The aim is to find, among 9 crystals of three elements, one with a minimum direct gap of 1.420 eV within 0.100 eV. Candidates are calculated one at a time with LAK in VASP. Structural relaxation had been carried out earlier with LDA, not with the method of these calculations.

The following table lists the mean atomic mass of each candidate, which is already known.

```
candidate       mean atomic mass (u)
AlBAs2 (R3m)                   46.91
TaNO (P2_1/c)                  70.32
ScInN2 (C2/m)                  46.95
ZrSi3O8 (Cmmm)                 25.29
Zn2TeSe (P3m1)                 84.33
BaSrO2 (R-3m)                  64.24
Y3AlN4 (R-3m)                  43.72
CaZrO3 (P3m1)                  35.86
Li7TaO6 (R3)                   23.25
```

The choice is guided by earlier results for crystals of three elements: in these, a higher mean atomic mass mostly accompanies a smaller minimum direct gap. Starting with Li7TaO6, the result is 5.516 eV. This is too high, so a crystal with a higher mean atomic mass is taken next: TaNO, whose mean atomic mass is 70.32 u. It gives 2.780 eV. Since the result is too high, Zn2TeSe is chosen next for its higher mean atomic mass of 84.33 u. The result is 1.433 eV. This crystal is the one sought, and the search ends here.